Which of 12 crystals that contain lithium has an electronic permittivity of 5.04, within 0.10? We calculate the electronic permittivity with PBEsol in VASP 6.6.1, one candidate at a time. Previous calculations supply the band gap for all candidates, which the table shows.

<table>
<tr><th>candidate</th><th>band gap (eV)</th></tr>
<tr><td>Li4Cl3F (Pm-3m)</td><td>5.74</td></tr>
<tr><td>NaLiBrCl (R3m)</td><td>4.48</td></tr>
<tr><td>LiGaSiO4 (C2/m)</td><td>3.54</td></tr>
<tr><td>Na2LiRh3O6 (C2/m)</td><td>1.21</td></tr>
<tr><td>NaLiHfMoO6 (R3)</td><td>2.24</td></tr>
<tr><td>Li6IBrCl4 (Cmmm)</td><td>5.02</td></tr>
<tr><td>LiCSN (R3m)</td><td>4.30</td></tr>
<tr><td>NaSrLiGeS4 (I-4)</td><td>2.36</td></tr>
<tr><td>K7LiS4 (P-43m)</td><td>2.31</td></tr>
<tr><td>Li4Si2PN3 (Amm2)</td><td>0.53</td></tr>
<tr><td>Li3BiO4 (I-42m)</td><td>1.39</td></tr>
<tr><td>Li4SO (P4/mmm)</td><td>2.61</td></tr>
</table>

Earlier results for crystals that contain lithium show that those with a larger band gap mostly have a lower electronic permittivity. We use this to guide the choice. We start with LiCSN, whose electronic permittivity comes out at 2.59. Since the value lies below the target, we move to a smaller band gap and take Na2LiRh3O6, at 1.21 eV. It yields 6.94. Joining the last two results with a straight line, we expect the target near a band gap of 2.56 eV. The nearest candidate left is Li4SO, with 2.61 eV. It yields 3.66. A straight line through the last two results puts the target at a band gap of about 2.02 eV. Of the candidates left, NaLiHfMoO6 comes nearest (2.24 eV), and it gives 5.65. The last two results, on a straight line, place the target at a band gap near 2.35 eV. NaSrLiGeS4 lies closest with 2.36 eV and gives 4.97. That value matches the target, 5.04, and the search ends after five runs.